The question here is at which biaxial strain in the (0001) plane the mean nearest-neighbour distance of ZnSnN2 (R3m) reaches 2.0525 Å, within 0.0010 Å. Calculations with r2SCAN in VASP are used to answer it. Within this work, runs are possible at -2, -1, 0, +1 and +2 % and at no other settings.

A first run is made at −2 % and gives 2.0301 Å. It is known that stretching a crystal usually moves its atoms apart. With the present value too low, the next run therefore uses −1 %, which yields 2.0383 Å. Drawing a straight line through the last two results puts the target at about +0.7 %, so the next run is at +1 %, the nearest setting available. It gives 2.0479 Å. A straight line through the last two runs reaches the target at about +2.0 %. The nearest available setting is +2 %, and it gives 2.0523 Å. This is within the tolerance, so the search ends here.

Gathered here, in order of execution, are all the runs discussed in the preceding paragraphs.

| strain (%) | mean nearest-neighbour distance (Å) |
|---|---|
| −2 | 2.0301 |
| −1 | 2.0383 |
| 1 | 2.0479 |
| 2 | 2.0523 |